This search looked among 14 crystals that contain selenium for one with a minimum direct gap of 1.47 eV, within 0.10 eV. Candidates were calculated one after another using AM05 in SIESTA. The crystal structures had been relaxed with PBEsol before these calculations. The mean atomic mass of every candidate was already known and is listed below.

| candidate | mean atomic mass (u) |
|---|---|
| Zn2CdSeS2 (Imm2) | 64 |
| LiInSe2 (I-42d) | 70 |
| Pb5Te2Se3 (C2/m) | 153 |
| ZnGa2Se4 (Ama2) | 74 |
| Mg5Se2S3 (Cm) | 38 |
| BaNa3LuSe4 (P-43m) | 77 |
| Mg3Cd3Se2S4 (Cm) | 58 |
| ZnCdSe2 (R3m) | 84 |
| Ge2TeSe (R-3m) | 88 |
| ZrHf3Se8 (Amm2) | 105 |
| ZnCdHgSe3 (Imm2) | 103 |
| Pb2TeSe (R-3m) | 155 |
| SiSnSe4 (C2) | 77 |
| Cd5Se2S3 (Cm) | 82 |

Earlier results for crystals that contain selenium showed that those with a higher mean atomic mass mostly had a smaller minimum direct gap. This guided the choice of candidates.

The first candidate was ZnCdSe2, with a minimum direct gap of 0.89 eV.

Being too low, this pointed to a crystal with a lower mean atomic mass. The choice was Zn2CdSeS2, with 64 u, and it gave 1.46 eV.

This crystal satisfied the target within the tolerance, and no further candidates were checked.